For In2SeS (P-3m1), I searched for the number of layers that sets its minimum direct gap to 0.991 eV, within 0.050 eV, using PBE+D3(BJ) in the unnamed code. I could only run the calculations at 1, 2, 3 and 4 layers, so the answer has to come from those settings.

I started at 4 layers and got 0.889 eV. Because I had started at an extreme setting and fallen short, there was only one direction left to go. I moved to 3 layers and obtained 1.019 eV. At 3 layers, the result of 1.019 eV is close enough to 0.991 eV. It took two runs.